At which biaxial strain in the (11-20) plane does NbN (NiAs type) reach a density of 8.71 g/cm³, within 0.02 g/cm³? I worked this out with PET-OMAD-S calculations in UPET 0.3.1. The setup allows runs at -3, -2, -1 and 0 %, but not at any other setting.

I started at 0 %, which gave 8.49 g/cm³. With the current value too low, and given that stretching a crystal usually lowers its density, the sensible next step was -1 %. It produced 8.60 g/cm³.

A straight line through the last two runs reaches the target at about -2.0 %. The nearest setting available is -2 %, which gave 8.70 g/cm³. With that, the target of 8.71 g/cm³ is met within the tolerance, and the search is done.